Question: which of 16 crystals that contain silicon has a minimum direct gap of 1.725 eV, within 0.200 eV? The minimum direct gap is calculated with r2SCAN in VASP, one candidate at a time.

The table lists the mean nearest-neighbour distance of each candidate. The values come from earlier calculations.

| candidate | mean nearest-neighbour distance (Å) |
|---|---|
| Si14GePb (P-42m) | 2.3834 |
| BaAlSiH (P3m1) | 2.1407 |
| SiGe5 (Imm2) | 2.4187 |
| Si2Sn (Pm) | 2.4427 |
| Al2SiO5 (P-1) | 1.7175 |
| YScSi2O7 (C2) | 1.7258 |
| Zn3SiGe2N6 (C2/m) | 2.0106 |
| Sr2MgSi2O7 (P-42_1m) | 1.8058 |
| Na2MgSiO4 (C222_1) | 1.8372 |
| Ti2SiGeO8 (I-4m2) | 1.7286 |
| Si3C5 (P-43m) | 1.7438 |
| SiC7 (P-43m) | 1.6295 |
| ZrSi2GeO8 (Imm2) | 1.8035 |
| SiGeSn2O8 (Cmm2) | 1.8703 |
| Si3P4 (P-43m) | 2.2713 |
| SiGe2Sn (I-42d) | 2.4683 |

Earlier results for crystals that contain silicon show a trend. Those with a larger mean nearest-neighbour distance mostly have a smaller minimum direct gap. This guides the choice.

The first candidate is Si3P4. Its minimum direct gap comes out at 0.735 eV. The last result is too low. So a crystal with a smaller mean nearest-neighbour distance is next: BaAlSiH, with 2.1407 Å. It gives 1.407 eV. From the last two results, a straight line gives a mean nearest-neighbour distance of about 2.0789 Å. The candidate Zn3SiGe2N6, at 2.0106 Å, is nearest. It gives 1.641 eV. That is close enough to 1.725 eV. This crystal is the answer.